### Identifying a crystal with a given maximum zone-centre phonon frequency without LO shift among crystals with the cubic perovskite structure

For 11 crystals with the cubic perovskite structure, the maximum zone-centre phonon frequency without LO shift is computed candidate by candidate with LDA in GPAW until one reaches 334 cm⁻¹ within 10 cm⁻¹. Earlier calculations give the bulk modulus of each candidate:

| candidate | bulk modulus (GPa) |
|---|---|
| PbTiO3 | 205.99 |
| RbCaCl3 | 32.53 |
| CsCaCl3 | 33.36 |
| RbPbI3 | 20.03 |
| YAlRh3 | 143.22 |
| SrHfO3 | 187.93 |
| HfSnO3 | 192.41 |
| SrTiO3 | 201.07 |
| BaPbO3 | 132.26 |
| BaTiO3 | 195.10 |
| BaZrO3 | 175.22 |

The selection is guided by earlier results for crystals with the cubic perovskite structure: in these, bulk modulus and maximum zone-centre phonon frequency without LO shift mostly increase together. The first calculation, for BaPbO3, yields 589 cm⁻¹. The next candidate, RbPbI3, has a lower bulk modulus of 20.03 GPa, chosen because the last result was too high. Its result is 104 cm⁻¹. The result is too low. Next is a crystal with a higher bulk modulus: CsCaCl3, with 33.36 GPa. It gives 303 cm⁻¹. We find no crystal that meets the criterion. The expected bulk modulus lies between 33.36 GPa and 132.26 GPa, as inferred from the computed values and the rule used to select candidates. None of the candidates not yet computed has a bulk modulus in that range. The closest computed value, 303 cm⁻¹, belongs to CsCaCl3.